The question is at which biaxial strain in the (0001) plane the band gap of GaIn3Se3S (P3m1) reaches 0.698 eV, within 0.020 eV. I approached it with PBE+D3(BJ) calculations in GPAW. Runs are possible at -1, -0.5, 0, +0.5 and +1 % and at no other settings.

At -0.5 %, the calculation gives 0.598 eV.

The value is below the target. Since one point does not indicate the direction, I tried +0.5 % next, which gave 0.416 eV.

A straight line through the last two runs reaches the target at about -1.05 %. The nearest available setting is -1 %, which gave 0.690 eV.

That is close enough to the target of 0.698 eV, and the search concludes after three runs.